## Search among crystals with the half-Heusler structure for a crystal with a given mean nearest-neighbour distance

This search looked for a crystal among 10 crystals with the half-Heusler structure whose mean nearest-neighbour distance was 2.753 Å to within 0.010 Å. Each candidate was calculated separately with PET-OMat-S in UPET. Values of mean atomic mass, available in advance for all candidates, are listed here.

| candidate | mean atomic mass (u) |
|---|---|
| VIrSi | 90.42 |
| CePtBi | 181.39 |
| MgPtSb | 113.72 |
| ZrPtSi | 104.80 |
| HfPdSn | 134.54 |
| HfAlCu | 89.67 |
| CoPdSi | 64.48 |
| NaZnP | 39.78 |
| LiCdP | 50.11 |
| TiNiSb | 76.11 |

For crystals with the half-Heusler structure, earlier results indicated that mean nearest-neighbour distance mostly rose with mean atomic mass, with a higher mean atomic mass giving a larger mean nearest-neighbour distance. Candidates were chosen accordingly. CePtBi was calculated first and gave 2.972 Å. To bring the value down toward the target, MgPtSb was taken next for its lower mean atomic mass of 113.72 u. The result was 2.753 Å. This crystal was within the tolerance of the target, and the search ended after two runs.